Target: a lattice parameter a of 3.9604 Å within 0.0090 Å for Ag (fcc). Variable: share of Ag replaced by Pd. Calculations: PBEsol, VASP. Only the settings 0, 25, 50, 75 and 100 % are available for calculation.

First run, at 75 %: 3.9142 Å.

Below the target, with no direction known from a single run. Run 2, at 50 %: 3.9575 Å.

The result lies within the tolerance around the target 3.9604 Å. The search stops after two runs.